We determine the biaxial strain in the (0001) plane at which CaPd5 (P6/mmm) attains a strain normal to the plane of 0.86 % to within 0.10 %, using PBEsol in the unnamed plane-wave code. The accessible settings are restricted to -1.6, -0.8, +0.8 and +1.6 %.

The search begins at -0.8 %, with a result of 0.59 %.

-1.6 % is chosen next because the value is too low and a crystal that is stretched in a plane usually gets thinner across it. This run gives 1.17 %. Neither -1.6 % nor -0.8 %, which are neighbours in the set of available settings, reaches the target of 0.86 % within the tolerance, although their results lie on opposite sides of it. -0.8 % gives the closest value, 0.59 %. A linear estimate places the target at roughly -1.17 %.